Using PBEsol in VASP, we calculate the work function of 14 films with (110) faces that contain platinum, one at a time, until we find one at 3.42 eV within 0.07 eV.

From earlier calculations, we already know the mean nearest-neighbour distance of each candidate. The table below lists these values.

\begin{tabular}{lrrr}
\hline
candidate & crystal structure & film & mean nearest-neighbour distance (Å) \\
\hline
SrPdPtAs2(110) & P4/nmm & 6.6 Å & 2.60 \\
Ga2NiPt(110) & P4/mmm & 6.4 Å & 2.51 \\
Al2Ni3Pt(110) & – & 12 Å, Pt at the surface & 2.43 \\
TiAuPt2(110) & – & 8 Å, Ti at the surface & 2.70 \\
LiAuPt2(110) & – & 8 Å, Li at the surface & 2.67 \\
LuScZnPt(110) & – & 9 Å, Lu at the surface & 2.77 \\
LiCdPtSn(110) & F-43m & 4.6 Å & 2.76 \\
HgPtSn(110) & half-Heusler & 9.1 Å & 2.73 \\
NbPt2(110) & Immm & 9.1 Å & 2.66 \\
Zr4CuAgPt2(110) & – & 9 Å, Ag at the surface & 2.77 \\
FeNi2Pt(110) & Pmmm & 4.2 Å & 2.44 \\
LiLu2Pt(110) & Heusler & 4.8 Å & 2.78 \\
Co3Pt2Si4(110) & – & 11 Å, Pt at the surface & 2.27 \\
FeNiPt2(110) & Pmmm & 6.5 Å & 2.58 \\
\hline
\end{tabular}

We can use what earlier results tell us about films with (110) faces that contain platinum. In these, the ones with a larger mean nearest-neighbour distance mostly have a smaller work function, and this steers the search. Our first calculation is for LiCdPtSn(110), with a result of 4.20 eV. Too high. The next candidate should have a larger mean nearest-neighbour distance, so we pick LiLu2Pt(110), with 2.78 Å, and get 3.40 eV. This crystal matches the target of 3.42 eV, so the search ends after two runs.